Which of the crystals that contain scandium has the wanted Debye temperature

We look among 11 crystals that contain scandium for one with a Debye temperature of 365 K, within 20 K. The Debye temperature is calculated with PET-OMat-S in UPET, one candidate after another. The mean atomic mass of each candidate is already known and is listed in the table below.

\begin{tabular}{lrr}
\hline
candidate & structure & mean atomic mass (u) \\
\hline
ScAl3Ga2N6 & P3m1 & 29.1 \\
ScAlAs2 & P4/mmm & 55.4 \\
ScZrHf2N & Cmcm & 101.4 \\
YSc2GaN4 & P1 & 38.1 \\
YScInN3 & Cm & 48.5 \\
YSc3AlN5 & R3m & 32.1 \\
Li6ScPb & R-3m & 36.7 \\
ScGaB2N4 & P-42m & 24.0 \\
Sc5Al2InN8 & I-4m2 & 31.6 \\
CuScO2 & R-3m & 35.1 \\
ScInPd2 & Heusler & 93.2 \\
\hline
\end{tabular}

Among crystals that contain scandium, a higher mean atomic mass mostly goes with a lower Debye temperature, as earlier results show. This tells us which candidates to try first. We begin with YSc2GaN4, whose Debye temperature comes out at 625 K. Since the value is too high, we choose ScAlAs2, which has a higher mean atomic mass of 55.4 u. The calculation yields 372 K. This crystal therefore meets the target of 365 K within the tolerance, and the search ends after two runs.